The question here is which of 16 crystals of two elements has a minimum optical phonon frequency of 159.5 cm⁻¹, within 5.0 cm⁻¹. We calculate the minimum optical phonon frequency one candidate at a time with r2SCAN in the unnamed code.

We start from what earlier calculations tell us about the bulk modulus of each candidate:

```json
[
  {"candidate": "Ti3Ru2", "structure": "I4/mmm", "bulk modulus (GPa)": 195.9},
  {"candidate": "ZnAl7", "structure": "P4/mmm", "bulk modulus (GPa)": 92.3},
  {"candidate": "BaGa2", "structure": "P4/nmm", "bulk modulus (GPa)": 28.2},
  {"candidate": "NbAl5", "structure": "P6_322", "bulk modulus (GPa)": 116.2},
  {"candidate": "Si11Sn", "structure": "R3", "bulk modulus (GPa)": 89.9},
  {"candidate": "NbW4", "structure": "R-3m", "bulk modulus (GPa)": 289.1},
  {"candidate": "AlP", "structure": "NiAs type", "bulk modulus (GPa)": 113.8},
  {"candidate": "Ir2Sb", "structure": "antifluorite", "bulk modulus (GPa)": 218.2},
  {"candidate": "TaMo2", "structure": "I4/mmm", "bulk modulus (GPa)": 252.5},
  {"candidate": "ZrCo2", "structure": "cubic Laves", "bulk modulus (GPa)": 202.7},
  {"candidate": "CdTe", "structure": "wurtzite", "bulk modulus (GPa)": 40.1},
  {"candidate": "SiGe7", "structure": "P3m1", "bulk modulus (GPa)": 74.9},
  {"candidate": "ZrO2", "structure": "P4_2/mnm", "bulk modulus (GPa)": 213.1},
  {"candidate": "NbRh3", "structure": "Cu3Au type", "bulk modulus (GPa)": 274.0},
  {"candidate": "Y2O3", "structure": "P-3m1", "bulk modulus (GPa)": 151.5},
  {"candidate": "CdSe", "structure": "wurtzite", "bulk modulus (GPa)": 51.4}
]
```

Earlier results for crystals of two elements show that those with a higher bulk modulus mostly have a higher minimum optical phonon frequency, and we use this to guide the choice.

The first candidate is SiGe7, which gives 53.9 cm⁻¹. With the value below the target, TaMo2 is tried next for its higher bulk modulus of 252.5 GPa. The result is 167.1 cm⁻¹. Linearly, the last two results point to a bulk modulus near 240.6 GPa. The closest candidate still open is Ir2Sb at 218.2 GPa, which gives 156.2 cm⁻¹. This is the crystal we were looking for, so the search ends here.